## Search over biaxial strain in the (0001) plane for a wanted density of ZnHgSeS (R3m)

It was to be found at which biaxial strain in the (0001) plane the density of ZnHgSeS (R3m) comes to 6.52 g/cm³, within 0.02 g/cm³. For this, calculations were run with LDA in CP2K 2026.2. No runs can be made at settings other than -1.5, 0, +1.5 and +3 %.

First, a run at 0 % was made, giving 6.75 g/cm³. So far the value is too high. The next setting, +1.5 %, was picked on the side indicated by the fact that stretching a crystal usually lowers its density, and it gave 6.63 g/cm³.

A linear estimate from the last two runs puts the target at about +2.9 %, so the nearest setting available, +3 %, was used next. It gave 6.51 g/cm³. The target of 6.52 g/cm³ is met within the tolerance, so no further runs were needed.